## A crystal with a chosen formation energy, picked from crystals of space group Imm2

This entry searches 14 crystals of space group Imm2 for one with a formation energy of −0.591 eV/atom, within 0.040 eV/atom. Candidates are calculated one by one with PBEsol in GPAW. Earlier calculations give the volume per atom of each candidate:

| candidate | volume per atom (Å³) |
|---|---|
| Al2GaSb3 | 28.9 |
| In3SbP2 | 28.0 |
| Zn2HgS3 | 21.1 |
| Nb2PbS | 18.9 |
| Al3AsP2 | 21.3 |
| MgZn2S3 | 20.3 |
| GeSb2Te3Se | 29.8 |
| CsRbAl2BrCl5 | 28.2 |
| Mg2CdWSe6 | 29.8 |
| In2GeTe2S2 | 25.1 |
| SiSn | 26.8 |
| Nb2GeS | 16.1 |
| GaAsTeS2 | 26.3 |
| TaNbAsP | 16.3 |

For crystals of space group Imm2, volume per atom and formation energy mostly rise together: a larger volume per atom, a higher formation energy. This guides which candidate comes next.

1. Starting with Al3AsP2 gives a formation energy of −0.525 eV/atom.
2. Too high. Next is a crystal with a smaller volume per atom, Zn2HgS3 at 21.1 Å³. Result: −0.618 eV/atom.

That matches −0.591 eV/atom. Search done after two runs.